Which of 12 crystals of space group P-6m2 that contain phosphorus has a density of 2.927 g/cm³, within 0.100 g/cm³, was determined by calculating the density of the candidates one by one with PBE in the unnamed plane-wave code. The mean atomic mass of each candidate, which is already known, is listed in the following table.

| candidate | mean atomic mass (u) |
|---|---|
| NbCuP2 | 54.6 |
| LaPSe4 | 81.0 |
| InP2 | 58.9 |
| MoP | 63.5 |
| P2Te | 63.2 |
| Ge3P2 | 56.0 |
| ScInSbP3 | 62.4 |
| GeP5 | 37.9 |
| AlInAsP3 | 51.6 |
| P | 31.0 |
| YTaP2 | 83.0 |
| Be2P | 16.3 |

For crystals of space group P-6m2 that contain phosphorus, earlier results indicate that the density is mostly higher when the mean atomic mass is higher. This relation was applied in selecting the candidates. Initially, P2Te was calculated, and its density was found to be 3.979 g/cm³. The value being above the target, the next candidate was AlInAsP3, which has a lower mean atomic mass (51.6 u). It gave 3.581 g/cm³. A straight line through the last two results put the target at a mean atomic mass of about 32.5 u. Of the candidates left, P came nearest, at 31.0 u, and gave 2.903 g/cm³. This crystal is therefore the one that was sought, and the search was ended.